# On the strain along [0001] under uniaxial stress required for a specified minimum direct gap in AlBN2 (R3m)

Calculations with PBEsol in VASP are used to find the strain along [0001] under uniaxial stress at which the minimum direct gap of AlBN2 (R3m) matches 3.858 eV, with a tolerance of 0.004 eV. Runs were possible at -1, -0.5, 0, +0.5 and +1 % only, and the discussion below is confined to these settings.

As a starting point, the calculation at 0 % gives 3.815 eV. The value lies below the target. To establish the direction of the dependence, the calculation is repeated at -1 %, where the result is 3.856 eV. This is sufficiently close to the target value of 3.858 eV, and the search ends here.